## Finding a crystal with a given ionisation energy among films that contain calcium

Here the task was to find, among 14 films that contain calcium, a crystal with an ionisation energy of 4.75 eV (tolerance 0.20 eV). We worked through them one by one with PBE calculations in GPAW. The table below gave the band gap for every candidate, taken from earlier calculations.

| candidate | crystal structure | film | band gap (eV) |
|---|---|---|---|
| Cs2CaZnBr6(110) | Fm-3m | 11.8 Å | 2.6 |
| KCaCO3F(11-20) | P-6m2 | 5.2 Å | 3.8 |
| SrCa2F6(110) | Immm | 6.5 Å | 6.4 |
| CaCuP(11-20) | P6_3/mmc | 8.1 Å | 0.7 |
| BaCa2F6(010) | Immm | 5.8 Å | 5.1 |
| Ca3Sn2Br10(001) | – | 11 Å, Sn at the surface | 2.9 |
| CaHfTeO2(100) | I4mm | 7.6 Å | 1.1 |
| CaMgH4(100) | P2_1/m | 17.3 Å | 2.5 |
| SrCaH4(100) | Pmn2_1 | 3.7 Å | 3.4 |
| CaGa2GeTe(11-20) | P6_3mc | 4.2 Å | 0.7 |
| CaMgS2(10-10) | R-3m | 5.6 Å | 2.1 |
| CaMgF4(010) | Cmmm | 7.1 Å | 6.0 |
| CaCdAsCl(11-20) | P-6m2 | 4.7 Å | 2.2 |
| CaMg2Bi2(11-20) | P-3m1 | 4.8 Å | 1.3 |

We relied on a trend from earlier results for films that contain calcium: a larger band gap mostly came with a higher ionisation energy. Our first calculation was for CaGa2GeTe(11-20) and gave an ionisation energy of 4.24 eV. With the result below the target, we chose CaMg2Bi2(11-20), which had a larger band gap at 1.3 eV, and got 4.53 eV. From the last two results, a straight line gave about 1.8 eV as the band gap to aim for. Among the remaining crystals CaMgS2(10-10) was closest, at 2.1 eV, and it gave 4.64 eV. That matched the target of 4.75 eV, and the search ended after three runs.